Among 14 crystals of space group P4/mmm, we look for one with a Debye temperature within 10.00 K of 567.98 K. Calculations with SevenNet-l3i5+D3(BJ) in SevenNet 0.13.0 are run for one candidate at a time. For each candidate the mean nearest-neighbour distance is already known from earlier calculations:

| candidate | mean nearest-neighbour distance (Å) |
|---|---|
| RbNaTa2O6 | 2.1557 |
| BaCaHf2O6 | 2.2212 |
| Ba2ZrPbO6 | 2.2974 |
| CsRbCl2 | 3.5033 |
| KNaTa2O6 | 2.1514 |
| Ca2TiSiO6 | 1.9658 |
| Ba2SrZr3O9 | 2.2725 |
| Ba2ZrSnO6 | 2.2591 |
| NaYSn2O6 | 2.1656 |
| Ca2TaAlO6 | 2.0390 |
| NaSn2BiO6 | 2.1763 |
| NaLiTa2O6 | 2.1383 |
| RbHf2AlS6 | 2.5000 |
| RbHf2AlO6 | 2.0271 |

For crystals of space group P4/mmm, earlier results show that mean nearest-neighbour distance and Debye temperature mostly move in opposite directions: a larger mean nearest-neighbour distance usually means a lower Debye temperature. The choice follows from this.

The search starts with BaCaHf2O6, which gives 478.43 K.

To bring the value up, we pick a crystal whose mean nearest-neighbour distance is smaller: Ca2TiSiO6, at 1.9658 Å. The result is 825.94 K.

A straight line through the last two results puts the target at a mean nearest-neighbour distance of about 2.1554 Å. Among the remaining candidates, RbNaTa2O6 comes nearest, with 2.1557 Å, and gives 534.63 K.

The linear estimate from the last two results is a mean nearest-neighbour distance of about 2.1340 Å. Of the crystals left, NaLiTa2O6, at 2.1383 Å, is nearest, and it gives 566.01 K.

The search is therefore complete after four runs, and this crystal is the answer.